Among 16 crystals of space group P-3m1, a mean nearest-neighbour distance of 3.38 Å, within 0.03 Å, is sought. Each candidate is calculated in turn with PBE in Quantum ESPRESSO.

Each candidate is listed with its known mean atomic mass:

| candidate | mean atomic mass (u) |
|---|---|
| ZrHfN2 | 74.4 |
| HfNbAlC | 77.6 |
| Cu2Ru3 | 86.1 |
| Cs2NaPb3I9 | 136.8 |
| Hf2As2S | 107.8 |
| CoAg | 83.4 |
| Ti2CrCN2 | 31.3 |
| Mn3Co2Ni | 56.9 |
| Ti2MoN3 | 39.0 |
| NiCu2Ag | 73.4 |
| Rb2SnF6 | 44.8 |
| ScInAg2O4 | 54.9 |
| CaMg2Sb2 | 66.4 |
| K2LiFeF6 | 25.5 |
| Cr2WMoN4 | 55.0 |
| HfRu2N3 | 70.4 |

The choice is guided by earlier results for crystals of space group P-3m1: a higher mean atomic mass usually comes with a larger mean nearest-neighbour distance.

1. The first candidate is CaMg2Sb2, with a mean nearest-neighbour distance of 2.95 Å.
2. The value falls short of the target, so the next candidate has a higher mean atomic mass. Hf2As2S, at 107.8 u, gives 2.64 Å.
3. Contrary to the rule of thumb, the result for Hf2As2S moved away from the target, which shows that mean atomic mass is not all that counts. Since the value is below the target, we try Cs2NaPb3I9, with a higher mean atomic mass of 136.8 u. This gives 3.40 Å.

This is within the tolerance, and the search stops at this crystal after three runs.